## Finding the strain along [100] under uniaxial stress that gives Ni2SiGe (Pmc2_1) a desired volume per atom

The question addressed here is at which strain along [100] under uniaxial stress the volume per atom of Ni2SiGe (Pmc2_1) reaches 12.495 Å³, within 0.005 Å³, and it is answered by PBEsol calculations in VASP. Calculations are available only at -3, -1.5, 0, +1.5 and +3 %, so the answer can be given only in terms of these settings.

At -1.5 %, the initial run produces 12.446 Å³. The value obtained so far is too low, and since stretching a crystal usually gives it more volume, the next run was placed at +1.5 %, which gave 12.493 Å³. With this value inside the tolerance, the search is complete, having taken two runs in total.